**Searching over the pressure for a chosen lattice parameter a of ZnCd3S4 (P-43m)**

Using LDA in Quantum ESPRESSO, I searched for the pressure at which ZnCd3S4 (P-43m) has a lattice parameter a of 5.5928 Å, within 0.0070 Å. Keep in mind that calculations could only be done for 0, 1.5, 3, 4.5 and 6 GPa.

Starting at 3 GPa, the result is 5.5748 Å.

Given that pressure usually shortens the lattice parameters and that the result is too low, 1.5 GPa is next. That run returned 5.6082 Å. Neither 1.5 GPa nor 3 GPa gets within tolerance, although 5.5928 Å lies between their results and no setting sits between them. Best of the two is 1.5 GPa with 5.6082 Å. Linear interpolation suggests the target corresponds to about 2.2 GPa.